We look for an ionisation energy of 3.7 eV, within 0.1 eV, among 15 films that contain oxygen. Each candidate gets its own PBE calculation in Quantum ESPRESSO 7.5.

We start from earlier calculations of the mean nearest-neighbour distance. The table gives it for every candidate.

\begin{tabular}{lrrr}
\hline
candidate & crystal structure & film & mean nearest-neighbour distance (Å) \\
\hline
Ag2O(111) & Pn-3m & 11.1 Å & 2.087 \\
MgTi2O5(010) & Cmcm & 9.8 Å & 1.869 \\
LaAgO2(11-20) & R-3m & 5.8 Å & 2.112 \\
ZnSn2O5(001) & Cmcm & 15.6 Å & 2.017 \\
LaCuSO(100) & P4/nmm & 6.0 Å & 2.271 \\
Sr2ZrTiO6(100) & I4/m & 8.5 Å & 2.060 \\
LiAlO2(001) & P4\_12\_12 & 4.7 Å & 1.742 \\
Ge2N2O(010) & Cmc2\_1 & 11.7 Å & 1.791 \\
SiO2(010) & Cc & 13.2 Å & 1.593 \\
LiTaO3(11-20) & R-3 & 10.5 Å & 1.919 \\
Mg2ZnCdO4(11-20) & P3m1 & 6.7 Å & 1.960 \\
YScO3(100) & Pnma & 8.6 Å & 2.081 \\
Al2O3(11-20) & R3m & 7.6 Å & 1.806 \\
ZnBe3O4(010) & Amm2 & 6.8 Å & 1.543 \\
ScInO3(0001) & R-3 & 19.4 Å & 2.082 \\
\hline
\end{tabular}

The choice is guided by earlier results. For films that contain oxygen, a larger mean nearest-neighbour distance mostly means a lower ionisation energy.

LiTaO3(11-20) is calculated first and gives 7.0 eV.

Since the result is too high, the next choice is LaCuSO(100), with a larger mean nearest-neighbour distance of 2.271 Å. The calculation gives 3.6 eV.

This crystal meets the target. No further candidates are needed.